Which pressure gives Ga2TeSe (P-6m2) a minimum direct gap of 0.923 eV, to within 0.010 eV? This is determined by calculations with HSE06 in VASP 6.6.1. Geometries were taken from a prior relaxation with PBE+D3(BJ). Runs are possible at 0, 1, 2 and 4 GPa only.

At 0 GPa, the result is 0.887 eV. The value from the first run, taken at a range limit, is under the target. The search continues on the one open side with 2 GPa, which gives 0.987 eV. A straight line through the last two runs reaches the target at about 0.7 GPa. The nearest available setting is 1 GPa, which gives 0.924 eV. That meets the target of 0.923 eV. Search complete.